Goal: a mean nearest-neighbour distance of 2.8219 Å for MnTe (NiAs type), within 0.0020 Å, by choice of biaxial strain in the (0001) plane. The runs are done with LDA in CP2K 2026.2. The choice of settings is limited to 0, +1.2, +2.4 and +3.6 %.

The search begins at 0 %, with a result of 2.7827 Å. So far the result is too low. We know that stretching a crystal usually moves its atoms apart. This points to +1.2 % as the next setting, which gives 2.7958 Å.

The linear estimate from the last two runs is about +3.6 %. We use the closest setting, +3.6 %, and get 2.8226 Å. The result lies within the tolerance, and the target of 2.8219 Å is met after three runs.

For reference, the runs described so far appear below in the order they were made.

```
strain (%)  mean nearest-neighbour distance (Å)
0                                        2.7827
1.2                                      2.7958
3.6                                      2.8226
```